Setting the lattice parameter c of Zr5CN4 (R-3m) by variation of pressure

The aim was to find the pressure at which the lattice parameter c of Zr5CN4 (R-3m) reached 39.3864 Å, within 0.0100 Å. This was determined by calculations with PBEsol in VASP. No settings other than 0, 2, 4 and 6 GPa could be used for the runs.

A first calculation was carried out at 2 GPa and gave 39.4866 Å.
The current value was too high, and because pressure usually shortens the lattice parameters, the search turned to the side this implied. At 6 GPa the result was 39.2947 Å.
Drawing a straight line through the two most recent results gave an estimate of about 4.1 GPa. At 4 GPa, the nearest setting available, the value was 39.3891 Å.
This met the target of 39.3864 Å within the tolerance, and no further runs were made.

The following table records every run in the sequence in which it was carried out.

```
pressure (GPa)    c (Å)
2               39.4866
6               39.2947
4               39.3891
```